### Which of the crystals of space group Cmmm reaches a wanted Debye temperature

Which of 12 crystals of space group Cmmm has a Debye temperature of 456.9 K, within 20.0 K? I calculate the Debye temperature with PET-OMat-S in UPET, one candidate at a time. The mean nearest-neighbour distance of each candidate is known from earlier calculations and is listed below.

```
candidate  mean nearest-neighbour distance (Å)
HfNbO4                                  2.0795
Co3RuSi8                                2.3390
AlIn3Pd2                                2.6830
Nb3MoO8                                 2.0512
SrCo2O3                                 2.0191
AlIn3Ni2                                2.5663
ZrTi2NbB8                               1.9803
W2TeS6O3                                2.1654
Ti8CN3                                  2.0841
Al4Ni3Pt                                2.5261
AlIn3Pt2                                2.6766
LaNiCu4                                 2.5750
```

My choice was guided by earlier results for crystals of space group Cmmm. In these, a larger mean nearest-neighbour distance mostly comes with a lower Debye temperature.

The first candidate is Al4Ni3Pt, with a Debye temperature of 392.0 K.

Since the value is below the target, I choose Co3RuSi8, whose mean nearest-neighbour distance is smaller at 2.3390 Å. Its result is 467.3 K.

After two runs, Co3RuSi8 reaches the target with 467.3 K.